**Matching a target transverse speed of sound among crystals that contain magnesium**

Which of 15 crystals that contain magnesium has a transverse speed of sound of 3.55 km/s, within 0.08 km/s? The transverse speed of sound is calculated with MACE-MPA-0 in MACE 0.3.16, one candidate at a time. For every candidate, earlier calculations provide the volume per atom, listed below.

```
candidate    structure  volume per atom (Å³)
MgZn2CdTe4       P-4m2                32.683
Mg2Ga3InO8        R-3m                11.364
MgTiPtO4          Imma                12.123
Mg2BiSb3O12       Cmm2                12.000
Mg2TiGeO6         C2/m                 9.735
Mg2InTlH6       P4/mmm                12.653
MgZnRh4O8        F-43m                11.585
MgSnAs2          I-42d                28.443
Mg4ZrSnO8        F-43m                11.764
Mg2ZnCdO4         C2/m                10.923
MgAgAsS3            Cc                23.054
Mg7Ti            Fm-3m                21.925
MgCd2HgSe4        Pmm2                29.658
MgCdO2            P3m1                14.510
MgZn2SnO4           Pm                14.106
```

The choice is guided by a trend seen earlier for crystals that contain magnesium: those with a larger volume per atom tend to have a lower transverse speed of sound.

1. For the first candidate, MgSnAs2, the calculated transverse speed of sound is 1.95 km/s.
2. The result is below the target. Moving to a smaller volume per atom, we try Mg2BiSb3O12 (12.000 Å³), which gives 3.58 km/s.

That is a match, which ends the search after two runs.